Search among crystals of two elements for a target volume per atom

Which of 11 crystals of two elements has a volume per atom of 15.893 Å³, within 0.700 Å³? I calculated the volume per atom with WC in Quantum ESPRESSO, one candidate at a time.

For all candidates, the mean atomic mass was known beforehand. It is listed here.

| candidate | structure | mean atomic mass (u) |
|---|---|---|
| NbGe3 | I4/mmm | 77.7 |
| Mg2Si | antifluorite | 25.6 |
| AlSb | zinc blende | 74.4 |
| TaMo | Cmmm | 138.4 |
| KBi2 | cubic Laves | 152.4 |
| SiO2 | Ama2 | 20.0 |
| ScGa3 | Cu3Au type | 63.5 |
| Al3Cu | Cu3Au type | 36.1 |
| LaPd5 | P6/mmm | 111.8 |
| CO2 | Fd-3m | 14.7 |
| CuO | P4_2/mmc | 39.8 |

Among crystals of two elements, earlier results show that those with a higher mean atomic mass mostly have a larger volume per atom. I used this to guide the choice.

I started with Mg2Si, which gives 21.274 Å³. Since the result is too high, the next candidate has a lower mean atomic mass. I chose CO2 (14.7 u), which gives 10.483 Å³. A straight line through the last two results puts the target at a mean atomic mass of about 20.2 u. Of the remaining candidates, SiO2 comes closest (20.0 u), and it gives 15.457 Å³. I stopped at SiO2, which gives 15.457 Å³ and so meets the target.